We search 10 sheets that contain oxygen for an ionisation energy of 7.512 eV, allowing a tolerance of 0.200 eV. Each candidate is treated individually with VASP at the r2SCAN+rVV10 level. The mean nearest-neighbour distance of each candidate, known from earlier calculations, is listed below.

```
candidate          form  mean nearest-neighbour distance (Å)
B2O3           3 layers                               1.3668
PdN2O6         2 layers                               1.3355
PtO2       single layer                               2.0349
GeO            5 layers                               2.0546
Cs2O       single layer                               2.8390
NbSn2BiO6  single layer                               2.0650
SnPbO2         2 layers                               2.2309
CdMoTeO6   single layer                               1.8605
Tl2O           4 layers                               2.5291
MoO3       single layer                               1.7584
```

The choice of the next candidate is informed by earlier results for sheets that contain oxygen, in which the ionisation energy tends to be lower where the mean nearest-neighbour distance is larger.

1. The first candidate is NbSn2BiO6, with a calculated ionisation energy of 5.841 eV.
2. This result is too low, so a crystal with a smaller mean nearest-neighbour distance is chosen next: MoO3, with a mean nearest-neighbour distance of 1.7584 Å. It gives 8.883 eV.
3. A linear estimate places the target at a mean nearest-neighbour distance of about 1.8966 Å. Among the candidates still available, CdMoTeO6 (1.8605 Å) lies nearest and returns 8.293 eV.
4. A linear estimate from the two most recent results suggests a mean nearest-neighbour distance of approximately 1.9957 Å. The nearest remaining candidate is PtO2, with 2.0349 Å, which yields 7.340 eV.

This identifies the crystal sought, and no further candidates need to be examined.